The task is to find, among 9 crystals of space group P3_121, a crystal with an effective hole mass of 2.90 mₑ within 0.10 mₑ. We use PBEsol in VASP and treat the candidates one by one. The following table gives, for every candidate, the band gap known from earlier calculations.

```
candidate  band gap (eV)
SrLi2SiO4           4.69
B2Se3               1.50
ZnF2                3.74
CaLi2SiO4           4.82
B2S3                1.97
CdF2                2.06
Se                  0.36
Li2SiPbO4           2.98
S                   1.96
```

Earlier calculations on crystals of space group P3_121 reveal a trend: the crystals with a larger band gap mostly show a larger effective hole mass as well. The search follows this trend.

The first candidate is Li2SiPbO4, and its effective hole mass comes out as 1.09 mₑ. Since the result falls short of the target, the next candidate has a larger band gap. We take CaLi2SiO4 (4.82 eV) and find 3.88 mₑ. Drawing a straight line through the two latest results, we expect the target at a band gap of roughly 4.17 eV. ZnF2, with 3.74 eV, lies nearest among the rest. It yields 2.91 mₑ. The calculation for ZnF2 gives 2.91 mₑ, which meets the target. The search takes three runs in all.